## Finding the strain along [001] under uniaxial stress that gives V3Co (Pm-3n) a wanted mean nearest-neighbour distance

We determine the strain along [001] under uniaxial stress for which the mean nearest-neighbour distance of V3Co (Pm-3n) equals 2.346 Å within 0.001 Å, and we do so by running PET-OMAD-S calculations in UPET 0.3.1. We can only run the calculations at -3, -2, -1 and 0 %.

The first run, at 0 %, gives 2.362 Å.

The current value is too high, and stretching a crystal usually moves its atoms apart. The next setting is therefore -2 %. It returns 2.346 Å. The result falls within the tolerance, so no further run is needed.